Here we search among crystals. There are 12 crystals that contain silver to choose from. We want a band gap of 0.72 eV (within 0.09 eV). Each calculation uses VASP with PBEsol and covers one candidate.

The table below lists the formation energy for each candidate. These values come from earlier calculations.

```
candidate           formation energy (eV/atom)
AgNO2 (Imm2)                             -0.19
K2Ag2SiGeO6 (C2)                         -1.59
TlAgGe2O6 (R-3)                          -1.12
AgPdSn8 (C222)                           -0.16
Cr2AgBiO8 (I-4)                          -1.51
Cu2AgSn (Heusler)                         0.03
Li7AgO4 (P2/m)                           -1.43
TiNb5Co8Ag2 (P2/m)                       -0.08
AgBF4 (Cmcm)                             -2.26
K2GaAgCl6 (Fm-3m)                        -1.35
NaAgIBr (R3m)                            -0.93
CdCuAgGeTe4 (I-4)                        -0.12
```

We can use a trend seen in crystals that contain silver. Those with a higher formation energy mostly have a smaller band gap.

We begin with Cr2AgBiO8. Its calculated band gap is 1.31 eV. Since the value exceeds the target, the next candidate should have a higher formation energy. This is TlAgGe2O6, at -1.12 eV/atom, which yields 0.42 eV. A linear estimate from the last two results points to a formation energy near -1.25 eV/atom. The closest remaining candidate is K2GaAgCl6, with -1.35 eV/atom. Its result is 0.67 eV. We have found the crystal we were looking for. The search is over.